The aim is to establish, by PBE calculations in SIESTA, the biaxial strain in the (0001) plane at which the minimum direct gap of MgCdSeS (P3m1) equals 1.659 eV to within 0.007 eV. Only the settings -0.75, 0, +0.75 and +1.5 % are available for calculation.

At 0 % the result is 1.711 eV. The value is above the target. With only one point the direction is unknown, so we tried +1.5 %, which gives 1.578 eV. On a linear estimate the target lies at roughly +0.59 %, so the next run was at +0.75 %. It gives 1.662 eV. +0.75 % gives 1.662 eV, which satisfies the target. In total, three runs were needed.

The runs described above are listed below in the order in which they were carried out.

| strain (%) | minimum direct gap (eV) |
|---|---|
| 0 | 1.711 |
| 1.5 | 1.578 |
| 0.75 | 1.662 |